**YH2Cl (P6/mmm): adjusting thickness of a film with (11-20) faces to reach a prescribed ionisation energy**

The aim is to find the thickness of a film with (11-20) faces at which the ionisation energy of YH2Cl (P6/mmm) reaches 4.44 eV, within 0.07 eV. This is determined by a series of PBEsol calculations in VASP 6.6.1. Within this study, a crystal can be evaluated at 3.8, 7.6, 11.4 and 15.2 Å only.

The initial setting is 3.8 Å. This gives 5.90 eV. The initial calculation was made at an extreme setting and produced a value above the target. This leaves only settings on one side, and the search proceeds to 11.4 Å, for which the result is 4.68 eV. Although the change was in the right direction, the target was not reached. Continuing to 15.2 Å yields 4.48 eV. This agrees with the target of 4.44 eV within the tolerance, and the search ends after three runs.